The question is which of 12 crystals of space group P6/mmm has a Debye temperature of 351.41 K, within 20.00 K. The Debye temperature is calculated with PET-OMAD-S in UPET 0.3.1, for one candidate at a time.

The following table collects known values. It lists the mean nearest-neighbour distance of each candidate, as found in earlier calculations.

| candidate | mean nearest-neighbour distance (Å) |
|---|---|
| CaCu5 | 2.537 |
| SrGa2Pt3 | 2.674 |
| CaPt5 | 2.729 |
| CaPd5 | 2.709 |
| SrGa2Au3 | 2.764 |
| SrZn3Cu2 | 2.638 |
| Mg3TiB8 | 1.992 |
| NaZn2 | 2.744 |
| Hf3TiB8 | 2.005 |
| NbMoB4 | 1.982 |
| BaPd5 | 2.761 |
| Hf3NbB8 | 2.020 |

The choice is guided by earlier results. For crystals of space group P6/mmm, those with a larger mean nearest-neighbour distance mostly show a lower Debye temperature.

1. The search starts with Mg3TiB8. It gives 1084.85 K.
2. This lies above the target. A crystal with a larger mean nearest-neighbour distance is tried next: SrGa2Au3, at 2.764 Å. The result is 191.46 K.
3. A linear estimate from the last two results places the target near a mean nearest-neighbour distance of 2.626 Å. The closest remaining candidate is SrZn3Cu2 (2.638 Å). It gives 295.17 K.
4. By a linear estimate, the target needs a mean nearest-neighbour distance of about 2.570 Å. Among the remaining crystals, CaCu5 is closest (2.537 Å). It gives 347.81 K.

This is the crystal that was looked for. The search ends here.